At which biaxial strain in the (0001) plane does the in-plane stress of ZrHfTiN3 (P3m1) come to -5.75 GPa, to within 1.00 GPa? We answer this question with PET-OMAD-S calculations in UPET. The admissible settings for a run are -3, -1.5, +1.5 and +3 %. No other values can be treated.

We begin at +1.5 %, which yields 5.42 GPa. Because more stretching needs more tensile stress, a result that is too high tells us on which side of the current setting to look. The next run uses -3 % and yields -12.90 GPa. A straight line through the last two runs reaches the target at about -1.2 %. The nearest available setting is -1.5 %, which gives -5.95 GPa. This lies within the tolerance of the target, and the search ends here after three runs.